To find the number of layers at which the band gap of MoS2 (P6_3/mmc) comes to 1.051 eV, give or take 0.040 eV, I did a series of LDA runs in PySCF. The crystal structures were relaxed with rev-vdW-DF2 before these calculations. Runs are possible at 1, 2, 3 and 4 layers and at no other settings.

Starting at 4 layers, I get 0.958 eV. Since the starting setting was already an extreme one and the result was too low, I could only move in one direction. The next run, with 3 layers, gives 1.058 eV. This lies within the tolerance, which ends the search after two runs.